# Search over share of S replaced by Sb for a set lattice parameter c in PtS2 (CdI2 type)

Calculations with optB88-vdW, run in CP2K, are used to find the share of S replaced by Sb at which PtS2 (CdI2 type) has a lattice parameter c of 5.044 Å to within 0.008 Å. Runs can be performed only at 0, 2.78, 5.56 and 8.33 %.

First run: 5.131 Å at 0 %.
The first run used a setting at one end of the available range, and its value was too high. Only settings on one side therefore remain, and the next is 5.56 %, which gives 5.046 Å.
That meets the target of 5.044 Å within the tolerance, and the search stops after two runs.